Goal: find the strain along [110] under uniaxial stress at which the mean nearest-neighbour distance of Ba2ZrTiO6 (P4/mmm) reaches 2.182 Å, within 0.001 Å. Calculations with PET-MAD-S 1.6 in UPET 0.3.1. We can compute at -2, -1, 0, +1 and +2 %, and at no setting in between.

At 0 % the result is 2.179 Å.

As stretching a crystal usually moves its atoms apart, a value that is too low calls for a step toward +1 %. That run gives 2.182 Å.

The target is met within tolerance after two runs. No further runs.